## Finding the share of P replaced by Sb that gives Ga5AsP4 (I-4) a chosen band gap

At what share of P replaced by Sb does the band gap of Ga5AsP4 (I-4) come to 0.4 eV, within 0.1 eV? I answered this with PBE calculations in VASP. The calculations were limited to the settings 0, 25, 50 and 100 %. Any answer therefore refers to one of these values rather than to a point in between.

The first run, at 25 %, gives 0.8 eV. Since this is too high and a single run gives no direction, a second run followed at 50 %, giving 0.4 eV. This lies close enough to the target of 0.4 eV, and the search was therefore stopped after two runs.